At which biaxial strain in the (0001) plane does the mean nearest-neighbour distance of Cs2LiInCl6 (R-3m) come to 2.7526 Å, within 0.0020 Å? The question was answered with r2SCAN calculations carried out in VASP. Runs are available at -1.6, -0.8, 0, +0.8 and +1.6 % and at no other settings, which means the setting in question can only be one of these.

The search begins at 0 %, where the result is 2.7623 Å.

It is known that stretching a crystal usually moves its atoms apart. With the current value too high, this pointed the search toward -0.8 %, and the run there gave 2.7525 Å. This satisfies the tolerance, and the search is complete.